### A screen of crystals that contain molybdenum for a target mean nearest-neighbour distance

Our target is a mean nearest-neighbour distance of 2.4726 Å, within 0.0040 Å, among 10 crystals that contain molybdenum. Candidates are calculated one at a time with MACE-MPA-0+D3(BJ) in MACE.

The mean atomic mass of each candidate is already available, as the following table shows.

```
candidate,structure,mean atomic mass (u)
MoSe2,R3m,85
W2MoSi6,C222,70
W3MoTe3Se5,Pm,119
W3MoSe6S2,Pm,99
MoSeS,P-6m2,69
WMo3Se8,Imm2,92
Mo3SeS5,Cm,59
WMoTeS3,Pmn2_1,84
WMoSeS3,Cm,76
Mo4Te3SeS4,P3m1,81
```

We are guided by earlier results for crystals that contain molybdenum, in which a higher mean atomic mass mostly came with a larger mean nearest-neighbour distance. The search starts with MoSe2, which gives 2.5342 Å. To bring the result down, we pick a crystal with a lower mean atomic mass, namely MoSeS (69 u), and obtain 2.4716 Å. This is within the tolerance of the target value, so this crystal is the one we were looking for, found after two runs.